The question is at which pressure the lattice parameter a of B2AsN (P-4m2) reaches 2.9385 Å, within 0.0020 Å. Calculations with LDA in Quantum ESPRESSO answer it. Runs could be performed at 0, 3, 6 and 9 GPa and at no other settings.

Starting at 0 GPa, the result is 2.9525 Å. Since pressure usually shortens the lattice parameters and the present value is too high, 3 GPa is the natural next setting. It yields 2.9385 Å. The search thus ends after two runs, the target of 2.9385 Å being met within the tolerance.